The question is which of 10 crystals that contain phosphorus has a mean nearest-neighbour distance within 0.020 Å of 2.714 Å. PBE calculations in SIESTA are done for one candidate at a time.

The table lists the mean atomic mass of the candidates, which is already available.

| candidate | mean atomic mass (u) |
|---|---|
| RbInPbP2 (P-4m2) | 93.9 |
| Ga3InSb2P2 (R3m) | 78.7 |
| RuOsP4 (P2_1/c) | 69.2 |
| CdP2 (P4_32_12) | 58.1 |
| Ga4SbP3 (Cm) | 61.7 |
| LaRu2P2 (I4/mmm) | 80.6 |
| Nb4AsP3 (Cm) | 67.4 |
| GaIn5As4P2 (Cm) | 83.8 |
| TaNbP2 (Imm2) | 84.0 |
| Ga2In2Sb3P (Pmm2) | 95.7 |

The choice was guided by earlier results for crystals that contain phosphorus, in which a higher mean atomic mass mostly comes with a larger mean nearest-neighbour distance.

The search begins with RbInPbP2, which gives 2.963 Å. Because the result is too high, Ga3InSb2P2 is calculated next, as its mean atomic mass of 78.7 u is lower. It gives 2.520 Å. From the last two results, a linear estimate gives roughly 85.4 u for the mean atomic mass. The candidate left that comes nearest is TaNbP2 (84.0 u). It gives 2.545 Å. Based on the results and the rule used to guide the search, the crystal sought should have a mean atomic mass between 84.0 u and 93.9 u. None of the remaining candidates falls within these limits, so the search was stopped. The nearest value came from TaNbP2 (2.545 Å).